The task is to pick from 11 crystals that contain aluminium the one whose effective hole mass comes within 0.03 mₑ of 0.60 mₑ. Calculations with vdW-DF-cx in SIESTA 5.4.2 are run for one candidate at a time. The crystal structures used here had been relaxed beforehand with another method, r2SCAN.

The band gap of every candidate is already known from earlier calculations, and the values are collected in the following table.

\begin{tabular}{lrr}
\hline
candidate & structure & band gap (eV) \\
\hline
Sc3Al2InN6 & Cm & 1.2 \\
Al2BN3 & P3m1 & 4.4 \\
AlIn2As2P & Cm & 0.7 \\
ScAlN2 & Cm & 0.7 \\
Al2GaInSbAs3 & P1 & 0.4 \\
Al3SbAs2 & P3m1 & 0.6 \\
LuSc2AlO6 & P-6m2 & 3.4 \\
YAlO3 & Imma & 4.3 \\
Al5AsP4 & Imm2 & 1.4 \\
Al2GaInSbP3 & P1 & 0.7 \\
AlAu2BiO4 & P-3m1 & 0.5 \\
\hline
\end{tabular}

Among crystals that contain aluminium, earlier results show that a larger band gap mostly goes with a larger effective hole mass. This trend helps us decide which candidate to try next. First we calculate AlAu2BiO4 and obtain an effective hole mass of 0.46 mₑ. The value lies below the target, so the next candidate should have a larger band gap. We take Sc3Al2InN6, with 1.2 eV, and obtain 0.60 mₑ. Sc3Al2InN6 meets the target with 0.60 mₑ, after two runs.